**Target formation energy within crystals that contain mercury**

Goal: find which of 13 crystals that contain mercury has a formation energy of −0.4755 eV/atom, within 0.0200 eV/atom. We calculate the formation energy one candidate at a time with PBEsol in VASP.

Below is the volume per atom per candidate, as found in earlier calculations.

```
candidate      structure  volume per atom (Å³)
ZnHgS2            Pmn2_1                 22.12
Zn2CdHgTe2Se2       Pmm2                 28.13
Zn2Hg3Se2S3           Cm                 24.03
Li2HgSiTeSe3          P1                 25.43
HgAs2O6            P-31m                 11.61
Ag2HgGe            F-43m                 18.51
V2HgS4            spinel                 19.08
HgPdPb2O4         P4/mmm                 17.67
MgHg4SeS4            R3m                 25.58
MgHg2Te2S           Imm2                 30.48
Zn2CdHgS4             P1                 22.01
Hg6TeSe2S3            Cm                 28.09
Be3HgSe2S2           R3m                 17.96
```

Earlier results for crystals that contain mercury show that those with a larger volume per atom mostly have a higher formation energy, which helps pick the next candidate.

1. First candidate: Hg6TeSe2S3, with a formation energy of −0.1593 eV/atom.
2. Since the value exceeds the target, the next candidate is ZnHgS2, whose volume per atom is smaller at 22.12 Å³. Its result is −0.4709 eV/atom.

That matches −0.4755 eV/atom within the tolerance, so this is our crystal.